The aim was to find, among 10 crystals that contain gallium, a crystal whose formation energy is -0.08 eV/atom to within 0.02 eV/atom. Each candidate was calculated separately using PET-OMat-S+D3(BJ) in UPET. Below, the candidates are listed with their mean atomic mass, known in advance.

| candidate | mean atomic mass (u) |
|---|---|
| Sc2GaIn2N5 (Cm) | 46 |
| GaIn2Sb3 (Cmc2_1) | 111 |
| GaIn2As3 (Cmc2_1) | 87 |
| Al2Ga5InAs8 (Cm) | 70 |
| Ga2In2Sb3As (Pm) | 101 |
| AlGa2In3As6 (P3m1) | 80 |
| AlGa3Te2Se2 (Cm) | 81 |
| AlGaIn4As3P3 (Cm) | 73 |
| Al2GaP3 (Cc) | 36 |
| GaInSeS (P-6m2) | 74 |

Earlier results for crystals that contain gallium show that those with a higher mean atomic mass mostly also have a higher formation energy, and this is used to guide the choice of candidates.

Starting with Al2Ga5InAs8, the result is -0.29 eV/atom. Too low, so GaIn2As3 was next, as its mean atomic mass of 87 u is higher. The result was -0.20 eV/atom. Draw a straight line through the last two points. It reaches the target at a mean atomic mass of roughly 110 u. GaIn2Sb3, at 111 u, is the closest match left. It gives -0.04 eV/atom. A linear estimate from the last two points places the target near a mean atomic mass of 105 u. The closest remaining candidate is Ga2In2Sb3As, at 101 u, which yielded -0.08 eV/atom. This is close enough: Ga2In2Sb3As gives -0.08 eV/atom, so no further candidates were calculated.